At what strain along [1-100] under uniaxial stress does the volume per atom of Si3Sb4 (P6_3/m) reach 30.99 Å³, to within 0.04 Å³? Calculations with PBEsol in VASP 6.6.1 answer the question. The choice is limited, as the calculations can be carried out only at -3, -1.5, 0, +1.5 and +3 %.

Starting at 0 %, we obtain 31.43 Å³. So far the value is too high. Since stretching a crystal usually gives it more volume, the next setting to try is -1.5 %, which gives 31.23 Å³. A linear estimate from the last two runs points to roughly -3.3 %, so the next run is at -3 %, the nearest available, giving 31.01 Å³. Close enough to the target of 30.99 Å³, that result ends the search.